**Finding the right pressure for a chosen change in volume per atom in Rh (hcp)**

The goal is a change in volume per atom of −2.871 % for Rh (hcp), give or take 0.100 %. The question is what pressure gets there. We use GFN1-xTB calculations in tblite 0.8.0 to find out. Runs were possible at a fixed set of settings only. These were 1.5, 3, 4.5 and 6 GPa.

A first calculation at 4.5 GPa gives −2.226 %. The result is above the target. We need a second point to learn the direction. At 3 GPa, we get −1.506 %. Fitting a straight line to the last two runs gives about 5.8 GPa. So the next run is at 6 GPa. It gives −2.903 %. That meets the target of −2.871 %, so the search is over.